### Searching crystals that contain cobalt for a target longitudinal speed of sound

We search 9 crystals that contain cobalt for a longitudinal speed of sound of 5.75 km/s, with a tolerance of 0.09 km/s. Candidates are calculated one by one using BEEF-vdW in VASP.

The following table gives the known mean atomic mass for each candidate.

```
candidate   structure  mean atomic mass (u)
GaFeCo2       Heusler                    61
Al4Co2RhRu     I4/mmm                    54
InFeCo2       Heusler                    72
FeCo2Pb       Heusler                    95
Fe2CoPb         F-43m                    94
In2Co          P4/mmm                    96
Fe2CoGe         F-43m                    61
Al4Co2AgRu     I4/mmm                    54
Fe2CoSn         F-43m                    72
```

For crystals that contain cobalt, earlier results link a higher mean atomic mass to a lower longitudinal speed of sound in most cases. The choice of candidates follows this rule. Starting with Fe2CoPb, we get 3.96 km/s. The result falls short of the target. We pick a crystal with a lower mean atomic mass, Fe2CoGe at 61 u, and obtain 5.80 km/s. With this result the target of 5.75 km/s is met, and the search among the crystals is complete.